**A search among crystals of space group R3 for a given band gap**

Among 12 crystals of space group R3, a crystal is sought whose band gap is 3.50 eV, to within 0.07 eV. For this purpose the band gap is calculated candidate by candidate with PBEsol using SIESTA 5.4.2. The crystal structures had been relaxed beforehand with PBE.

Values of the mean atomic mass, known beforehand for every candidate, are collected in the following table.

```
candidate       mean atomic mass (u)
AlGaIn2O6                      42.23
LiTa2AgO6                      57.27
NaTaAgSbO6                     52.96
TaNbH2O6                       37.19
Al3Ga4InO12                    33.33
AlGaO3                         28.94
Co3RuSi4                       48.78
CaCdSn2O6                      48.59
Mg2Zn2GeSn3O12                 40.01
Na2TiWO6                       37.37
ScIn3O6                        48.54
Li2TaNbO6                      38.37
```

Among crystals of space group R3, earlier results indicate that the band gap is mostly smaller where the mean atomic mass is higher. The candidates are selected with this in mind. As the first candidate, Li2TaNbO6 is taken. Its band gap comes out as 3.38 eV. This result is too low, so a crystal with a lower mean atomic mass is taken next: TaNbH2O6, with a mean atomic mass of 37.19 u. It gives 2.31 eV. Against the expectation from the rule of thumb, the value for TaNbH2O6 lies further from the target. It follows that the mean atomic mass is not all that matters, and further candidates are examined. Since the value falls short of the target, a candidate with a lower mean atomic mass is chosen, namely AlGaO3 (28.94 u). The calculation yields 3.51 eV. With this, the crystal that was sought has been found.